## Screening sheets that contain germanium for a specified band gap

Among 11 sheets that contain germanium, one is sought whose band gap lies within 0.07 eV of 1.64 eV. Each candidate is calculated in turn with PBE in GPAW. For each candidate, the mean nearest-neighbour distance is already available from previous calculations, as follows.

| candidate | mean nearest-neighbour distance (Å) |
|---|---|
| Zn2GePbO4 | 2.063 |
| GeBiSbTeSe3 | 2.868 |
| In2GeTe2S2 | 2.745 |
| GeSn3O4 | 2.159 |
| GeSnS2 | 2.487 |
| Ge2Se3S | 2.514 |
| MoGeTe3 | 2.632 |
| Ge6As5P | 2.453 |
| GaInGe2Bi2Se8 | 2.709 |
| Zn4GePb3O8 | 2.080 |
| SiGeSn2S8 | 2.416 |

Among sheets that contain germanium, earlier calculations indicate that a larger mean nearest-neighbour distance usually goes with a smaller band gap, and the search is guided accordingly.

Candidate 1: MoGeTe3. Result: 0.00 eV. This is too low, so a crystal with a smaller mean nearest-neighbour distance is taken next: GeSn3O4, with 2.159 Å. It gives 2.65 eV. Joining the two latest results by a straight line places the target near a mean nearest-neighbour distance of 2.339 Å. SiGeSn2S8, with 2.416 Å, is the nearest remaining candidate and yields 0.78 eV. No crystal was found to meet the target of 1.64 eV. According to the rule governing the search and the values obtained so far, the required mean nearest-neighbour distance lies between 2.159 Å and 2.416 Å, and none of the untried candidates lies within that span. Closest recorded value: 0.78 eV, for SiGeSn2S8.